Using PET-OMat-S in UPET, we searched for the thickness of a film with (100) faces at which the surface energy of CoCuGe2 (Pmn2_1) came to 1.280 J/m², within 0.001 J/m². Runs were possible only at the settings 3.5, 5.2, 7 and 8.7 Å, so the calculations were limited to these values.

I started at 5.2 Å, which gave 1.252 J/m². The value was below the target. Since one run could not show the direction, a second run was made at 3.5 Å, which gave 1.061 J/m².

The last step had moved the result away from the target, so the search turned to the other side. The run at 7 Å gave 1.280 J/m². This result was close enough to the target of 1.280 J/m², and the search was stopped after three runs.